This study searches for the pressure that brings the density of SnSiO4 (Pmmm) to 5.99 g/cm³, to within 0.02 g/cm³, using PBEsol calculations in Quantum ESPRESSO. Only the settings 0, 5, 10 and 20 GPa were available for the runs.

Starting from 0 GPa, the first result is 5.76 g/cm³. At this point the result is too low. It is known that pressure raises the density. This points the search toward 10 GPa, where the value is 5.99 g/cm³. The value is close enough to the target, and the search ends after two runs.